The question for this part of the work was at what biaxial strain in the (001) plane the density of MgO (rock salt) comes to 3.440 g/cm³, within 0.006 g/cm³. We answered it with PBE calculations in the unnamed code. Our runs are restricted to -0.8, 0, +0.8 and +1.6 %, which means any answer must come from among these points.

At -0.8 %, the first calculation returned 3.515 g/cm³. The value obtained so far was too high, and since stretching a crystal usually lowers its density, the search moved to 0 %, which gave 3.478 g/cm³. From a linear estimate based on the last two runs we expected the target at about +0.82 %, so we ran at +0.8 %, the closest setting available, and obtained 3.441 g/cm³. This brought the search to an end after three runs: the setting +0.8 % gives 3.441 g/cm³, as close to 3.440 g/cm³ as required.